Setting the biaxial strain in the (10-10) plane to reach a chosen volume per atom in CdTe (wurtzite)

At which biaxial strain in the (10-10) plane does the volume per atom of CdTe (wurtzite) come to 34.559 Å³? We accept results within 0.070 Å³. The calculations use PBEsol in Quantum ESPRESSO. The runs are limited to 0, +1, +2 and +3 %.

The first run is at 0 %. It gives 34.374 Å³. The result was too low, so the setting had to change. From physics, stretching a crystal usually gives it more volume. This points to +2 %, which gave 35.050 Å³. From the last two runs, a straight line puts the target near +0.5 %. We use +1 %, which is nearest. This gives 34.709 Å³. Between 0 % and +1 % there is no other setting. The target of 34.559 Å³ lies between their results, but neither is within the tolerance. The closest is +1 %, with 34.709 Å³. A linear estimate gives about +0.6 %.